This search looks for the biaxial strain in the (0001) plane that brings the mean nearest-neighbour distance of Co5CuPt2 (P3m1) to 2.519 Å. A deviation of up to 0.001 Å is accepted. All runs use EAM in LAMMPS 22 Jul 2025. Calculations could be carried out at 0, +0.5, +1 and +1.5 % and at no other settings.

At 0 %, the calculation yields 2.527 Å.

Since the first setting lies at one end of the range, a result that is too high leaves only one side open. The search moves to +1 %. This run gives 2.519 Å.

The tolerance is met, and the search stops after two runs.